At which biaxial strain in the plane normal to [111] does the minimum direct gap of KMgF3 (cubic perovskite) come to 7.16 eV, within a tolerance of 0.02 eV? Calculations with PBEsol, carried out in the unnamed code, are used to answer this. Runs were possible at 0, +1.5, +2 and +2.5 % only, and the discussion below is confined to these settings.

At 0 %, the initial calculation yields a value of 7.44 eV.

With the initial run placed at the end of the range and its result lying above the target, every remaining candidate setting lies on a single side. Of these, +2 % is taken next, and it gives 7.16 eV. The result agrees with the target of 7.16 eV to within the tolerance, so no further runs are required.